# Screening of crystals with the Heusler structure for a given mean nearest-neighbour distance

The search covers 10 crystals with the Heusler structure. Mean nearest-neighbour distance is calculated successively with PBEsol in VASP until a value within 0.0100 Å of 2.5996 Å is found.

Mean atomic mass of the candidates, known in advance:

```
candidate  mean atomic mass (u)
LiZn2Pt                      83
LiZn2Rh                      60
Ti2NiIr                      87
LiAl2Ni                      30
ZrCdAg2                     105
TiInAu2                     139
Fe2CoRh                      68
ScNi2Sb                      71
CrAlRu2                      70
GaNi2Ru                      72
```

For crystals with the Heusler structure, earlier results indicate that the mean nearest-neighbour distance is mostly larger where the mean atomic mass is higher. Candidates are selected accordingly. CrAlRu2 is calculated first. Result: 2.5563 Å. Too low. Next candidate with a higher mean atomic mass: LiZn2Pt (83 u), result 2.6044 Å. This crystal is the one that was looked for.